We have 11 crystals of space group P-4m2 that contain phosphorus and want one with an effective electron mass of 0.173 mₑ, give or take 0.010 mₑ. Each candidate gets its own PBEsol calculation in Quantum ESPRESSO 7.5.

From earlier calculations, the band gap of each candidate is known. The values are as follows.

| candidate | band gap (eV) |
|---|---|
| Al4As3P | 1.22 |
| Al4AsP3 | 1.25 |
| RbCaInP2 | 0.82 |
| In6AsP5 | 0.37 |
| Al6AsP5 | 1.30 |
| Al2Ga2Sb3P | 0.44 |
| B2SbP | 0.50 |
| Al3CuP2Se2 | 0.86 |
| GaInP2 | 0.90 |
| Ga2AsP | 1.04 |
| GaInAsP | 0.35 |

Earlier data on crystals of space group P-4m2 that contain phosphorus suggest that the band gap and the effective electron mass rise together: a larger band gap mostly comes with a larger effective electron mass. The choice of candidates follows this.

First up is In6AsP5, yielding 0.031 mₑ. The result falls short. The next candidate, RbCaInP2, has a larger band gap of 0.82 eV and yields 0.204 mₑ. That is too high, so we pick a crystal with a smaller band gap: B2SbP, with 0.50 eV. It gives 0.304 mₑ. B2SbP goes the wrong way, which shows that the band gap alone does not decide the outcome. We carry on. Since the value lies above the target, we choose Al2Ga2Sb3P for its smaller band gap, 0.44 eV. Its result is 0.172 mₑ. This crystal fits the target, and the search finishes after four runs.